The task is to find which of 10 crystals of space group Cm that contain tin has a transverse speed of sound of 2.848 km/s, within 0.100 km/s. The transverse speed of sound is calculated for one candidate at a time, with PET-OMat-S in UPET 0.3.1. The table below gives the mean atomic mass of each candidate, which is already known.

| candidate | mean atomic mass (u) |
|---|---|
| In4Ni5Sn | 87.15 |
| Si7Ge3SnC | 45.43 |
| Ge3Sn | 84.15 |
| Si3Ge2Sn | 58.04 |
| Si4GeSn2C5 | 40.20 |
| Si4GeSnPbC5 | 47.58 |
| Si4SnC5 | 29.11 |
| Si3GeSn2 | 65.72 |
| TiWSnTe6 | 124.00 |
| SiSn3Pb2 | 133.10 |

Within crystals of space group Cm that contain tin, those with a higher mean atomic mass have in earlier results mostly shown a lower transverse speed of sound, so the mean atomic mass serves as a guide when choosing among the candidates.

We start with Si4SnC5 and obtain a transverse speed of sound of 6.029 km/s. The value is too high. A higher mean atomic mass should help, so we take In4Ni5Sn, whose mean atomic mass is 87.15 u, and obtain 1.740 km/s. A straight line through the last two results puts the target at a mean atomic mass of about 72.16 u. Of the candidates left, Si3GeSn2 comes nearest with 65.72 u, and it gives 3.003 km/s. That is too high, so the next candidate should have a higher mean atomic mass: Ge3Sn, with 84.15 u, which gives 2.519 km/s. After four runs, the search stops without finding the crystal it was meant to find. The rule behind the search and the values obtained so far place the wanted mean atomic mass between 65.72 u and 84.15 u, but no remaining candidate has a mean atomic mass in that range. Of the crystals computed, Si3GeSn2 came closest, with 3.003 km/s.